For H9C14I (Pnma), the task is to find the pressure at which the volume per atom comes to 9.681 Å³, give or take 0.090 Å³. The runs were done with rVV10 in VASP 6.6.1. Keep in mind that we can only run the calculations at 0, 1.5, 3 and 6 GPa, so the answer has to be one of those settings.

Starting at 6 GPa, the value is 9.046 Å³. The current result is too low, and pressure lowers the volume per atom. Putting those two together, the next setting to try was 3 GPa. It gave 9.664 Å³. This result is within the tolerance, which ends the search.